**Searching crystals that contain sulfur for a chosen formation energy**

Candidate by candidate, optB86b-vdW calculations in VASP 6.6.1 test 14 crystals that contain sulfur for a formation energy within 0.020 eV/atom of −0.677 eV/atom. Each candidate's mean nearest-neighbour distance comes from earlier calculations and appears in the table below.

```
candidate   structure  mean nearest-neighbour distance (Å)
SnSeS            P3m1                               2.6661
WMoTe2S2         P3m1                               2.5295
Cd5Se3S2        I-4m2                               2.5997
Zr3TiS8          R-3m                               2.4968
BeS         NiAs type                               2.3131
In3TlS4         I-42m                               2.7135
TaVS5          P2_1/m                               2.1932
Mg2Hg3SeS4        R3m                               2.5145
Ga4Te2SeS        P3m1                               2.5021
ReWS4           P-3m1                               2.4083
PtSeS            P3m1                               2.4653
InTl3S4          I422                               2.7783
ZnS          wurtzite                               2.3408
WMoS4           P-3m1                               2.4114
```

Among crystals that contain sulfur, a larger mean nearest-neighbour distance mostly goes with a higher formation energy, according to earlier results. The search uses this to pick its next candidate.

First up is Ga4Te2SeS, yielding −0.441 eV/atom.

Too high. We turn to ReWS4, whose mean nearest-neighbour distance is smaller at 2.4083 Å, and obtain −0.693 eV/atom.

The result meets the target of −0.677 eV/atom, so this crystal is the answer.